**Pressure as a control on the density of SrPd2As2 (I4/mmm)**

We ask at which pressure the density of SrPd2As2 (I4/mmm) reaches 7.815 g/cm³, within 0.030 g/cm³, and answer with r2SCAN calculations in VASP. The answer has to come from a fixed set of settings, because runs are possible only at 0, 2, 4 and 8 GPa.

The first run, at 0 GPa, gives 7.503 g/cm³. So far the result is too low. We know that pressure raises the density. This points us to 2 GPa, and the run there gives 7.664 g/cm³.

If we draw a straight line through the last two results, it hits the target near 3.9 GPa. At 4 GPa, the nearest setting, we obtain 7.814 g/cm³. This result meets the target within the tolerance, and the search ends.